We vary the strain along [0001] under uniaxial stress for La2SeO2 (P-3m1). The goal is a density of 6.45 g/cm³, within 0.01 g/cm³. The calculations use PBEsol in Quantum ESPRESSO. Settings in between cannot be run. The allowed settings are -2, -1, 0, +1 and +2 %.

The first setting tried is 0 %. It yields 6.40 g/cm³. The result so far is too low. We know that stretching a crystal usually lowers its density. So the next run uses -1 %. It gives 6.43 g/cm³.

By a straight line through the last two points, the target lies at about -1.7 %. We run at -2 %, the nearest setting. This gives 6.45 g/cm³. The value lies within the tolerance. We stop after three runs.